We want the share of Al replaced by Ga at which ScAlO3 (R32) has a volume per atom of 10.672 Å³, give or take 0.030 Å³, and find it with PBEsol in VASP 6.6.1. The runs are restricted to 0, 25, 50, 75 and 100 %. No other settings can be used.

A first calculation at 0 % yields 10.060 Å³.

The first setting tried sits at the edge of the range, and the result was too low. Only settings on one side are left to try. 25 % comes next and yields 10.211 Å³.

Since the last step fell short of the target while moving the right way, we continue to 50 %. The result is 10.356 Å³.

That was a move in the right direction, though not far enough, so we go on to 75 %, which gives 10.521 Å³.

The linear estimate based on the last two results is about 98 %, so the next run is at 100 %, the nearest available setting. It gives 10.680 Å³.

The result lies within the tolerance, which ends the search after five runs.